# Finding the biaxial strain in the (0001) plane that sets the mean nearest-neighbour distance of Ga3InSe3S (P3m1)

At which biaxial strain in the (0001) plane does the mean nearest-neighbour distance of Ga3InSe3S (P3m1) reach 2.487 Å, within 0.002 Å? Calculations with SevenNet-l3i5+D3(BJ) in SevenNet answer this. Only the values -2.4, -1.2, 0, +1.2 and +2.4 % can be sampled in the calculations.

The search begins at 0 %, which gives 2.478 Å. The last value was too low. It is known that stretching a crystal usually moves its atoms apart. This points to +2.4 % as the next setting. The run gave 2.497 Å. The last two runs, joined by a straight line, point to about +1.1 %. At +1.2 %, the nearest available setting, the result is 2.487 Å. The value is within the tolerance. No further runs are needed. The search took three runs.

The table below lists all runs in the order in which they were made.

| strain (%) | mean nearest-neighbour distance (Å) |
|---|---|
| 0 | 2.478 |
| 2.4 | 2.497 |
| 1.2 | 2.487 |